Our goal is a band gap of 4.55 eV for ZrO2 (P4_2/nmc), within 0.03 eV, and the setting we can change is the share of Zr replaced by Hf. We find it by running r2SCAN calculations in VASP 6.6.1. The crystal structures used here were relaxed beforehand with a different method, PBE. The settings available to us are limited to 0, 25, 50, 75 and 100 %, so the search has to stay within these values.

To start, we run the calculation at 75 %. It gives 4.98 eV. The value is above the target. With only one result, we do not yet know which direction lowers it, so we try 100 % next and get 5.22 eV. The last two runs define a straight line, and that line reaches the target near 30 %. The closest setting on offer is 25 %. It gives 4.67 eV. If we draw a straight line through the last two results, it meets the target at roughly 9 %. We take the closest available setting, 0 %, and get 4.55 eV. Because this is within the tolerance, the search is finished after four runs.

The table below lists every run described above, in the order in which it was made.

| share replaced (%) | band gap (eV) |
|---|---|
| 75 | 4.98 |
| 100 | 5.22 |
| 25 | 4.67 |
| 0 | 4.55 |